In this section I try to find which of 8 crystals of two elements has a minimum direct gap of 1.40 eV to within 0.10 eV, calculating the minimum direct gap of one candidate after another with TPSS in VASP. These calculations start from crystal structures which had been relaxed with rev-vdW-DF2 beforehand.

Each candidate is listed below together with its mean atomic mass, which was known in advance.

| candidate | mean atomic mass (u) |
|---|---|
| Sb2Se3 (Pnma) | 96 |
| BN (R3m) | 12 |
| BN (Fmm2) | 12 |
| GeS (wurtzite) | 52 |
| GeS (Cmcm) | 52 |
| MoS2 (P6_3/mmc) | 53 |
| BN (P6_3/mmc) | 12 |
| GeS (Pnma) | 52 |

Previous results for crystals of two elements reveal a tendency for a higher mean atomic mass to accompany a smaller minimum direct gap, and the candidates were chosen with this in mind.

1. The first calculation was done for BN (P6_3/mmc), and the result is 3.67 eV.
2. This is too high, so the next candidate should have a higher mean atomic mass: GeS (wurtzite), with a mean atomic mass of 52 u, which gives 1.44 eV.

That is within the tolerance, which identifies this crystal as the one being searched for.